**A search for elastic constant C44 among crystals of the CdI2 type**

Among 10 crystals of the CdI2 type, which one reaches an elastic constant C44 of 23.2 GPa, within 2.0 GPa? Calculations with PBE+D3(BJ) in VASP go through them one at a time. For every candidate, earlier calculations provide the formation energy, listed below.

```
candidate  formation energy (eV/atom)
PtS2                           -0.464
PtSe2                          -0.382
VS2                            -0.985
MgCl2                          -1.999
ZrO2                           -3.242
SnS2                           -0.530
MgBr2                          -1.734
SnSe2                          -0.368
NbS2                           -1.142
HfO2                           -3.359
```

Among crystals of the CdI2 type, a higher formation energy has mostly gone with a higher elastic constant C44 in earlier results. That is used here to pick candidates. Candidate one is PtSe2, and it gives 45.1 GPa. That is too high, so a crystal with a lower formation energy is next: MgBr2, whose formation energy is -1.734 eV/atom. It gives 5.0 GPa. A straight line through the last two results puts the target at a formation energy of about -1.120 eV/atom. Of the crystals left, NbS2 comes nearest, at -1.142 eV/atom, and gives 24.4 GPa. This crystal meets the target, so the search is done.